### Picking one of the films with (001) faces that contain copper by its density of states near the Fermi level

Among 12 films with (001) faces that contain copper, which one reaches a density of states near the Fermi level of 0.339 states/eV per atom, within 0.030 states/eV per atom? We calculate the density of states near the Fermi level with PBEsol in GPAW, candidate by candidate. For each candidate, earlier calculations provide the mean nearest-neighbour distance. These values are collected below.

| candidate | crystal structure | film | mean nearest-neighbour distance (Å) |
|---|---|---|---|
| Cu3Au2(001) | C2/m | 5.6 Å | 2.5033 |
| Mg3Cu2O5(001) | – | 10 Å, Cu at the surface | 2.1059 |
| CuS2(001) | Pa-3 | 5.7 Å | 2.1566 |
| Co2Ni2Cu(001) | – | 12 Å, Co at the surface | 2.4051 |
| NiCu6(001) | – | 8 Å, Cu at the surface | 2.4686 |
| AlInCu3(001) | – | 8 Å, In at the surface | 2.4533 |
| Al2Cu3(001) | C2/m | 10.3 Å | 2.4534 |
| NiCu4Au2(001) | – | 8 Å, Au at the surface | 2.4997 |
| CoCu2(001) | I4/mmm | 22.0 Å | 2.4591 |
| Al2Cu(001) | P2/m | 19.6 Å | 2.6103 |
| Co2Cu2Ag(001) | C2/m | 4.3 Å | 2.4340 |
| Cu2Au2SnPb(001) | – | 13 Å, Pb at the surface | 2.7132 |

Among films with (001) faces that contain copper, a larger mean nearest-neighbour distance mostly goes with a lower density of states near the Fermi level. Earlier results show this. It guides which candidate to try next.

We start with Mg3Cu2O5(001). The result is 0.491 states/eV per atom. The last result is too high. So the next candidate has a larger mean nearest-neighbour distance: Co2Ni2Cu(001), at 2.4051 Å. It gives 1.125 states/eV per atom. The rule of thumb does not hold for Co2Ni2Cu(001). Its result moved away from the target. Clearly, the mean nearest-neighbour distance is not the only factor. We are above the target. We pick a crystal with a larger mean nearest-neighbour distance. That is Al2Cu(001), with 2.6103 Å, and it gives 0.335 states/eV per atom. The target was 0.339 states/eV per atom. This crystal meets it, so the search stops here.